Tuning the lattice parameter b of InTe (single layer) by share of Te replaced by S

The question was at which share of Te replaced by S the lattice parameter b of InTe (single layer) reaches 7.54 Å, within 0.04 Å. We answered it with PBE calculations in GPAW. The possible settings were 0, 25, 50, 75 and 100 %, and runs were restricted to these.

At 50 %, the first calculation gave 7.11 Å. The value was below the target. Since the direction was not yet known, we tried 0 % next and got 7.55 Å. With that, the target was met and the search was closed. An interpolation between the runs gave about 1.1 % as the setting for exactly 7.54 Å.